Which share of Ti replaced by Zr gives TiNiGe (half-Heusler) a bulk modulus of 158 GPa? The tolerance is 1 GPa. Runs with PBEsol in the unnamed code settle this. Only the settings 0, 25, 50, 75 and 100 % are available for runs.

The first run, at 50 %, gives 155 GPa. This falls short of the target. A second setting is tried to see the trend. At 0 % the result is 161 GPa. The last two runs define a straight line. It meets the target at about 25 %. At 25 %, the nearest setting, the value is 158 GPa. The result matches the target of 158 GPa within the tolerance. The search stops after three runs.

The following table records each run described above, from first to last.

| share replaced (%) | bulk modulus (GPa) |
|---|---|
| 50 | 155 |
| 0 | 161 |
| 25 | 158 |